Which of 14 crystals that contain tellurium has a minimum direct gap of 1.7 eV, within 0.1 eV? We calculate the minimum direct gap for one candidate at a time, with HSE06 in VASP. The structures used here come from an earlier relaxation with r2SCAN.

The table gives the known mean atomic mass of each candidate.

```
candidate           mean atomic mass (u)
GeSn4Te4Se (R3m)                     114
Sc3Ge2BiTe8 (Pm)                     108
Zn2CdHg3Te6 (Cm)                     134
Ga2TeSeS (Cc)                         76
ZnHgTeSe (P3m1)                      118
InGe2SbTe5 (Cm)                      113
GeAs2Te2S2 (Cm)                       77
MgZnCd3Te5 (R3m)                     106
Pb4TeSe2S (P4/mmm)                   143
ZnCd4Te4Se (R3m)                     110
Sr2TeSe (R-3m)                        95
In2CuAgTe4 (I-4)                     114
Mg5Te4S (R3m)                         66
MgZn3Te4 (P3m1)                       91
```

The mean atomic mass helps us here. In earlier results for crystals that contain tellurium, crystals with a higher mean atomic mass mostly had a smaller minimum direct gap.

We start with GeSn4Te4Se. The result is 0.6 eV. Too low. We need a lower mean atomic mass, so we take MgZn3Te4 (91 u). It gives 2.3 eV. Linear estimate puts the mean atomic mass at about 99 u, so Sr2TeSe (95 u) is next. It gives 3.3 eV. Against the rule of thumb, Sr2TeSe takes us away from the target. The mean atomic mass is not the only factor. The search continues. Since the value is too high, we move to a crystal with a higher mean atomic mass, namely InGe2SbTe5 at 113 u. Its result is 0.6 eV. A linear estimate through the two most recent results gives a mean atomic mass of about 106 u. Of the candidates still available, MgZnCd3Te5 lies nearest at 106 u, and its result is 1.7 eV. This is the crystal we want. It took five runs to find it.